The aim is to find the strain along [0001] under uniaxial stress at which the volume per atom of AlAsO4 (P3_121) reaches 14.661 Å³, within 0.010 Å³. This is determined with PBE calculations in Quantum ESPRESSO. Runs are available at -1.6, -0.8, 0, +0.8 and +1.6 % and at no intermediate or further settings.

The first calculation is done at 0 % and gives 14.599 Å³. It is known that stretching a crystal usually gives it more volume. With the current value too low, this points to +1.6 % as the next setting. The run gave 14.716 Å³. Drawing a straight line through the last two points puts the target near +0.85 %. The run at +0.8 %, the nearest available setting, gives 14.655 Å³. The result is within the tolerance, which ends the search. In total, three runs were needed.

The table below records each of the runs described above in the sequence in which they were carried out.

<table>
<tr><th>strain (%)</th><th>volume per atom (Å³)</th></tr>
<tr><td>0</td><td>14.599</td></tr>
<tr><td>1.6</td><td>14.716</td></tr>
<tr><td>0.8</td><td>14.655</td></tr>
</table>